This run series determines the pressure at which the density of Nb2SiC (Pmmn) reaches 6.89 g/cm³, within 0.03 g/cm³. Each run is a PET-OMAD-S calculation in UPET 0.3.1. Calculations are restricted to the settings 0, 4, 8, 12 and 16 GPa.

Run one uses 0 GPa. It yields 6.75 g/cm³. The value so far is too low. Since pressure raises the density, the next setting is taken from the side this points to. That setting is 8 GPa. It gives 7.03 g/cm³. Fitting a straight line to the last two runs gives an estimate of 4.0 GPa. The run is made at 4 GPa, the nearest available setting. The result is 6.89 g/cm³. The result matches the target of 6.89 g/cm³ within the tolerance. No further runs are needed.

Each run of the workflow has one row in the table below. The rows keep the order of the runs.

| pressure (GPa) | density (g/cm³) |
|---|---|
| 0 | 6.75 |
| 8 | 7.03 |
| 4 | 6.89 |